For InAs (zinc blende), the biaxial strain in the (001) plane is sought at which the density equals 5.650 g/cm³ to within 0.010 g/cm³. The calculations employ PBEsol and were run in VASP. The available settings are limited to -4.5, -3, -1.5 and 0 %, and calculations at intermediate values are not possible.

The initial run was made at 0 % and produced 5.575 g/cm³. Because stretching a crystal usually lowers its density, a value that is too low indicates which side of the range to pursue. The run at −1.5 % was chosen on that basis and yields 5.652 g/cm³. The tolerance is met, and the search is accordingly closed.